One candidate at a time, the ionisation energy of 10 films that contain chlorine is calculated with HSE06@PBE in GPAW until one comes to 6.488 eV, within 0.100 eV. Before these calculations, all structures were relaxed with PBEsol.

From earlier calculations, the band gap values are as follows.

| candidate | crystal structure | film | band gap (eV) |
|---|---|---|---|
| Li3AgPCl(11-20) | R3m | 3.5 Å | 2.02 |
| Ca2SbCl(11-20) | P3m1 | 6.9 Å | 1.65 |
| Na2MgCl4(100) | Pbam | 13.7 Å | 5.25 |
| NaClO3(001) | P2_1/m | 12.4 Å | 6.76 |
| Mg3H2Cl4(100) | I4/mmm | 7.3 Å | 5.68 |
| Na3Li3I2Cl4(110) | P2/m | 10.4 Å | 4.21 |
| LiAgCl2(110) | P4/mmm | 13.3 Å | 2.79 |
| CsCl(110) | CsCl type | 8.6 Å | 5.56 |
| CsSrCl3(110) | Cmcm | 8.3 Å | 6.11 |
| Ag2BrCl(11-20) | R-3m | 3.9 Å | 2.95 |

Earlier results for films that contain chlorine show that those with a larger band gap mostly have a higher ionisation energy. This guides the choice.

The first candidate is Li3AgPCl(11-20), with a calculated ionisation energy of 3.871 eV. Too low. The next choice is Na2MgCl4(100), whose band gap is larger at 5.25 eV. It yields 7.786 eV. A linear estimate from the last two results gives a band gap of about 4.18 eV. The closest remaining candidate is Na3Li3I2Cl4(110) (4.21 eV), which yields 6.451 eV. This is the crystal that was looked for, after three runs.